The aim here is to find at which biaxial strain in the (001) plane the minimum direct gap of Au2C2SN2O (Pm) comes to 3.35 eV, within 0.01 eV. I answer this with HSE06+D3 calculations in VASP 6.6.1. Calculations can be carried out only at the following settings: 0, +1, +2 and +3 %.

The first run, at +2 %, gave 3.38 eV. The result is too high, but one point cannot show the direction of change, so I added a run at +3 %. This gave 3.42 eV.

A linear estimate from the last two runs places the target near +1.3 %. I therefore ran at +1 %, the closest setting available, and obtained 3.35 eV. The result agrees with the target within the tolerance, and the search was complete after three runs.